I am looking for a crystal among 10 crystals of space group R3m whose elastic constant C11 is 91.2 GPa, within 8.0 GPa. Each candidate is calculated in turn with PET-OMat-S in UPET 0.3.1. The mean nearest-neighbour distance of each candidate is known from earlier calculations and is listed below.

<table>
<tr><th>candidate</th><th>mean nearest-neighbour distance (Å)</th></tr>
<tr><td>AlGa2In2P5</td><td>2.42</td></tr>
<tr><td>AlBSb2</td><td>2.41</td></tr>
<tr><td>Mn2FeCuSb2</td><td>2.54</td></tr>
<tr><td>GaAlSb2</td><td>2.69</td></tr>
<tr><td>LiFe3Co3Si3Ge</td><td>2.36</td></tr>
<tr><td>Al3Ga4Sb7</td><td>2.69</td></tr>
<tr><td>LiFe3Co3Si2Ge2</td><td>2.38</td></tr>
<tr><td>Al4GeC2</td><td>2.16</td></tr>
<tr><td>Ta2CoNiSi2</td><td>2.43</td></tr>
<tr><td>Al2Ga3Bi2Sb3</td><td>2.71</td></tr>
</table>

For crystals of space group R3m, those whose mean nearest-neighbour distance is larger have mostly had an elastic constant C11 that is lower, according to earlier results. That guides which candidate comes next. The first candidate is AlGa2In2P5, and its elastic constant C11 comes out as 123.6 GPa. Too high, so I pick Ta2CoNiSi2, whose mean nearest-neighbour distance is larger at 2.43 Å. Its result is 315.8 GPa. The result for Ta2CoNiSi2 moved away from the target, against the rule of thumb, so mean nearest-neighbour distance is not all that matters. The search continues. Since the value is too high, a larger mean nearest-neighbour distance is needed. GaAlSb2 has 2.69 Å and gives 91.7 GPa. This is the crystal that was looked for, so the search ends here.